This search targets an electron affinity of 4.52 eV, within 0.09 eV, among 15 films with (11-20) faces. Each candidate is calculated separately with PBE in SIESTA. Earlier calculations give the band gap of each candidate:

```
candidate          crystal structure    film  band gap (eV)
MgZnCdO3(11-20)                 P3m1   4.7 Å            1.1
ScCuTe2(11-20)                  P3m1   4.2 Å            1.1
CuAuI2(11-20)                   P3m1   4.4 Å            1.9
AlIn2SbAs2(11-20)               P3m1   6.6 Å            0.5
TiZnO3(11-20)                    R3c  10.3 Å            2.2
NiAs2O6(11-20)                 P-31m   7.3 Å            0.7
AlN(11-20)                  wurtzite   9.3 Å            3.0
Al4Sb2AsP(11-20)                 R3m   4.2 Å            1.8
YAlO3(11-20)                    R-3c   8.0 Å            3.9
LaAlO3(11-20)                   R-3c   8.1 Å            3.8
Al2InN3(11-20)                  P3m1   4.9 Å            0.8
AlInSbN(11-20)                  P3m1   3.9 Å            1.5
BN(11-20)                   wurtzite   5.1 Å            3.9
ZnHg2SeS2(11-20)                P3m1   8.3 Å            1.3
Na3Ag2Cl5(11-20)                R-3m   8.1 Å            2.9
```

Prior data on films with (11-20) faces link a larger band gap with a smaller electron affinity in most cases. This relation directs the search. We start with NiAs2O6(11-20), which gives 5.87 eV. The value is too high. Next comes TiZnO3(11-20), with a larger band gap of 2.2 eV, giving 4.58 eV. No further candidates need to be examined, since this crystal meets the tolerance.